The band gap of crystals that contain potassium: a screening study

HSEsol calculations in VASP 6.6.1, done one candidate at a time, are used to find which of 14 crystals that contain potassium has a band gap within 0.3 eV of 7.1 eV. Before these calculations, all structures were relaxed with a different method, PBEsol. Each candidate is listed with its mean atomic mass, which is known beforehand.

| candidate | mean atomic mass (u) |
|---|---|
| KLaRu2O6 (P4/mmm) | 47.61 |
| KNbO3 (R3m) | 36.00 |
| KCdF3 (cubic perovskite) | 41.70 |
| K2TiF6 (P-3m1) | 26.67 |
| K8SeS3 (Pm-3m) | 40.66 |
| KMgF3 (cubic perovskite) | 24.08 |
| KZnF3 (cubic perovskite) | 32.29 |
| K2NiF6 (Fm-3m) | 27.88 |
| K4NiPtH4 (P4/mmm) | 41.42 |
| KVCu3S4 (P-43m) | 45.44 |
| KCu6AgO4 (R-3m) | 49.35 |
| KGaSe2 (I-42d) | 66.69 |
| KRu2BiO6 (P4/mmm) | 54.62 |
| K2BiSbF12 (Cmmm) | 39.81 |

For crystals that contain potassium, earlier results suggest that the band gap is mostly smaller where the mean atomic mass is higher. We use this as a guide.

Starting with KCdF3, we obtain 4.9 eV.

Because the last result is too low, the next choice is KNbO3, a crystal with a lower mean atomic mass (36.00 u). It gives 3.4 eV.

With KNbO3, the result moved the wrong way. The rule of thumb is only a rough guide, and the mean atomic mass is not all that matters. We carry on. Since the result is below the target, the next candidate should have a lower mean atomic mass. We choose K2TiF6 (26.67 u), which gives 7.1 eV.

This crystal meets the target within the tolerance, and no further candidates need to be checked.